Looking among 9 crystals of the CsCl type for an elastic constant C12 of 55.53 GPa within 6.00 GPa. Elastic constant C12 is calculated for one candidate at a time, with CHGNet 0.3.0 in the chgnet package.

The mean nearest-neighbour distance of each candidate is known from earlier calculations.

```
candidate  mean nearest-neighbour distance (Å)
LiIn                                      2.94
ZnAu                                      2.77
CoGe                                      2.51
ZnAg                                      2.76
HfCo                                      2.74
AlIr                                      2.61
ScRu                                      2.78
MnAu                                      2.79
ZnCu                                      2.56
```

In earlier results for crystals of the CsCl type, the elastic constant C12 is mostly lower when the mean nearest-neighbour distance is larger. This is used to pick candidates.

Run 1 is ScRu, with elastic constant C12 at 155.29 GPa.

The result is too high, so LiIn follows, its mean nearest-neighbour distance larger at 2.94 Å. Result 31.31 GPa.

That is too low, so the next candidate has a smaller mean nearest-neighbour distance: MnAu, with 2.79 Å. It gives 96.70 GPa.

The search ended without a match after three runs. From the results so far and the search rule, the wanted crystal should have a mean nearest-neighbour distance between 2.79 Å and 2.94 Å, but no untried candidate falls in that range. The closest result was that of LiIn, at 31.31 GPa.